Search over strain along [001] under uniaxial stress for YC2 (I4/mmm). Target Fermi velocity: 9.890 ×10⁵ m/s within 0.040 ×10⁵ m/s. Each run is a PBEsol calculation in the unnamed plane-wave code. The available settings are -3, -2, -1 and 0 %. No others can be run.

Starting point: 0 %. Result: 9.397 ×10⁵ m/s. An extreme setting was used for the first run. The value it gave was too low. The search can only move one way from there. -1 % came next. It gave 9.579 ×10⁵ m/s. The last two points on a straight line give about -2.7 % for the target. The run goes to -3 %, the nearest option, and gives 9.963 ×10⁵ m/s. -3 % and -1 % bracket the target. So -2 % is tried next. Result: 9.774 ×10⁵ m/s. The target 9.890 ×10⁵ m/s lies between the results for -3 % and -2 %. These two are neighbours among the available settings. Both results are outside the tolerance. The closest is -3 %, at 9.963 ×10⁵ m/s. Linear interpolation puts the target at about -2.6 %.